The goal is a crystal with a Young's modulus of 111 GPa, within 4 GPa. The candidates are 13 crystals that contain calcium. We compute them one after another with MACE-MPA-0 in MACE 0.3.16.

The table gives the mean nearest-neighbour distance of the candidates, taken from earlier calculations.

\begin{tabular}{lrr}
\hline
candidate & structure & mean nearest-neighbour distance (Å) \\
\hline
CaZrSeO2 & P4/mmm & 2.387 \\
CaMg4Mn & P-6m2 & 2.996 \\
CaMg3CdO5 & Imm2 & 2.183 \\
Ca2MgNi3H9 & P-3m1 & 1.871 \\
BaSr2Ca3Hg4 & Pm & 3.319 \\
CaHf2Pb2 & P4/nmm & 3.072 \\
CaSnSe2 & R-3m & 3.014 \\
CaSc2Si2O8 & P-3c1 & 1.749 \\
CaTi2SnO6 & Amm2 & 1.962 \\
Ca8Bi3PO2 & Amm2 & 2.671 \\
CaIn3 & Cu3Au type & 3.345 \\
Ca3BiN & Pm-3m & 2.664 \\
Ca4SeO3 & Pm-3m & 2.616 \\
\hline
\end{tabular}

The choice of candidates follows a trend in earlier results for crystals that contain calcium. There, a larger mean nearest-neighbour distance mostly comes with a lower Young's modulus.

1. CaMg4Mn is calculated first. The result is 26 GPa.
2. This falls short of the target. The next candidate has a smaller mean nearest-neighbour distance. We choose CaTi2SnO6, with 1.962 Å, which yields 112 GPa.

With this result inside the tolerance, the search identifies this crystal and stops.